Which of 10 crystals of space group P4/mmm has a density of 2.6 g/cm³, within 0.1 g/cm³? The density is calculated with PBE in the unnamed code, one candidate at a time.

Each candidate comes with a known mean atomic mass, listed below.

| candidate | mean atomic mass (u) |
|---|---|
| CdHgS2 | 94 |
| NaVP | 35 |
| YAl3N4 | 28 |
| BiO5 | 48 |
| Ba2Br | 118 |
| GaAs2 | 73 |
| Al2Cu | 39 |
| Ca2AlO2 | 28 |
| Na2Te2H | 60 |
| Sn4Te | 120 |

Earlier results for crystals of space group P4/mmm show that those with a higher mean atomic mass mostly have a higher density. This guides the choice.

The first result, for GaAs2, is 4.9 g/cm³. This is above the target. A candidate with a lower mean atomic mass should help, and Ca2AlO2 has one, at 28 u. Its result is 2.6 g/cm³. Being close enough to 2.6 g/cm³, this crystal ends the search.